The aim is the shear strain between [1-100] and [11-20] at which Al4C3 (R-3m) has a band gap of 2.07 eV, to within 0.02 eV. Calculations use HSE06 in VASP. The choice is limited to 0, +1.2, +2.4 and +3.6 %, since calculations are possible at these settings and at no others.

First, 0 %: the run gives 2.18 eV. The search began at the limit of the available settings, and the result there was too high. With only one direction left open, the next run took +2.4 % and returned 1.98 eV. By a straight line through the last two runs, the target lies at about +1.3 %. Taking the nearest setting, +1.2 %, the result is 2.08 eV. Since the result is within the tolerance, the search ends.

The following table gathers these runs in the order in which they were made.

```
strain (%)	band gap (eV)
0	2.18
2.4	1.98
1.2	2.08
```